**Picking a crystal by volume per atom from among crystals of four elements**

Let's find a crystal among 14 crystals of four elements whose volume per atom is 17.71 Å³, within 0.50 Å³. We run VASP with revTPSS on one candidate at a time. To guide the choice we have the mean atomic mass for all candidates, as listed here.

| candidate | structure | mean atomic mass (u) |
|---|---|---|
| AlGaInAs3 | P3m1 | 72.72 |
| TiTaNbAl9 | Fmm2 | 47.05 |
| Li2ZrTeO6 | R3 | 32.87 |
| LaYAl2O6 | Imm2 | 37.78 |
| TaCo3Ru3W | P4mm | 105.60 |
| Li2Mg4GaAg | P4/mmm | 36.09 |
| MgCdB2C2 | Pmm2 | 30.39 |
| HfTiCN | P3m1 | 63.09 |
| MgZn2CdO4 | Amm2 | 41.43 |
| LiAgB2Te4 | I-4 | 80.85 |
| ZrTaSiGe | Pmmm | 93.22 |
| AlGa2InO6 | R3 | 37.72 |
| Al3Ga3WO12 | R3 | 35.05 |
| SrTiSeO2 | Pmm2 | 49.29 |

Earlier results for crystals of four elements show that those with a higher mean atomic mass mostly have a larger volume per atom, and we use this to guide the choice.

We start with AlGa2InO6, and its volume per atom comes out as 10.28 Å³.

This is below the target. The next crystal is AlGaInAs3, whose mean atomic mass of 72.72 u is higher. It gives 24.73 Å³.

Linearly, the last two results point to a mean atomic mass near 55.72 u. The closest candidate still open is SrTiSeO2 at 49.29 u, which gives 17.81 Å³.

So this crystal is the one we wanted, and we are done.